### Setting the density of CaLiGa (P-6m2) by varying the biaxial strain in the (0001) plane

Which biaxial strain in the (0001) plane gives CaLiGa (P-6m2) a density of 2.939 g/cm³, allowing 0.004 g/cm³? The answer comes from calculations with PBEsol, run in the unnamed code. Runs can only be done at -2.4, -1.6, -0.8 and 0 %. Nothing in between is available.

We start at −0.8 % and obtain 2.908 g/cm³. So far the result is too low. It is known that stretching a crystal usually lowers its density. This points to −1.6 % as the next setting, and it gives 2.938 g/cm³. This lies within the tolerance, and the search ends.